Among 14 crystals of space group Cm, which one reaches a band gap of 1.1 eV, within 0.1 eV? We calculate the band gap with revPBE in GPAW, candidate by candidate. The geometries come from an earlier relaxation with PBEsol. Each candidate's mean atomic mass is known in advance, as follows:

| candidate | mean atomic mass (u) |
|---|---|
| MgZnGe2O6 | 33 |
| Ga5Sb4As | 91 |
| ZnNiO2 | 39 |
| Cd3Se2S | 88 |
| Si4Ge5Sn | 59 |
| MgZnSn2O6 | 42 |
| ZrTi3S7O | 40 |
| In2AsP | 84 |
| ZrTi3S4O4 | 36 |
| Cd3Hg3Te5Se | 138 |
| Al4In8SbAsP10 | 64 |
| AlGa2InAs4 | 73 |
| MgZnSi2O6 | 24 |
| Ge2SnC3 | 50 |

Earlier results on crystals of space group Cm help here. Where the mean atomic mass is higher, the band gap is mostly smaller. The next candidate is chosen on this basis.

First candidate: ZrTi3S7O, with a band gap of 0.5 eV.

The last result is too low. So the next candidate has a lower mean atomic mass: MgZnSi2O6, at 24 u. It gives 3.6 eV.

The linear estimate from the last two results is a mean atomic mass of about 37 u. Among the remaining candidates, ZrTi3S4O4 is nearest, with 36 u. The result is 1.1 eV.

The target was 1.1 eV. This crystal meets it, so the search stops here.